### Matching a required formation energy within a set of crystals that contain sodium

Among 12 crystals that contain sodium, a crystal with a formation energy of -0.91 eV/atom, within 0.09 eV/atom, was sought. Candidates were calculated one after another using PBE in VASP.

For each candidate, mean nearest-neighbour distance was available from earlier calculations and is shown here.

```
candidate,structure,mean nearest-neighbour distance (Å)
NaLi7O4,P-43m,2.039
NaLiAl2Se4,P4/mmm,2.629
Na4B2O5,C2/c,1.737
NaLiTiCu2Se4,P-42m,2.495
Na2CoPbO4,C2/m,2.230
NaSnHBr2,P4/mmm,2.709
NaLaTi2O6,Imm2,2.033
NaF,rock salt,2.348
NaFeSn,P6_3/mmc,2.827
NaInTe2,I4/mcm,3.035
Ba2NaReO6,Fm-3m,2.155
Na2ScTe2F,Cmmm,2.613
```

In earlier results for crystals that contain sodium, a higher formation energy was mostly found where the mean nearest-neighbour distance was larger. This trend guided the search.

For the first candidate, Na4B2O5, the calculated formation energy was -2.10 eV/atom. Since the last result fell short of the target, Na2CoPbO4 was tried next, as its mean nearest-neighbour distance of 2.230 Å was larger. It gave -1.15 eV/atom. The last two results, joined by a straight line, suggested a mean nearest-neighbour distance of about 2.355 Å. The next run was therefore for NaF, at 2.348 Å, and gave -2.72 eV/atom. Against the rule of thumb, the value for NaF lay further from the target, so mean nearest-neighbour distance was not all that counted. More candidates followed. Being too low, the value called for a crystal with a larger mean nearest-neighbour distance. NaInTe2, at 3.035 Å, was chosen and gave -0.58 eV/atom. A straight line through the last two results put the target at a mean nearest-neighbour distance of about 2.929 Å. Of the remaining candidates, NaFeSn came nearest, with 2.827 Å, and it gave 0.29 eV/atom. The result for NaFeSn did not follow the rule of thumb and moved away from the target. Mean nearest-neighbour distance was evidently not all that mattered, and further candidates were calculated. Being too high, the value called for a crystal with a smaller mean nearest-neighbour distance. NaLiTiCu2Se4, at 2.495 Å, was chosen and gave -0.88 eV/atom. The tolerance was met with this crystal, and the search ended.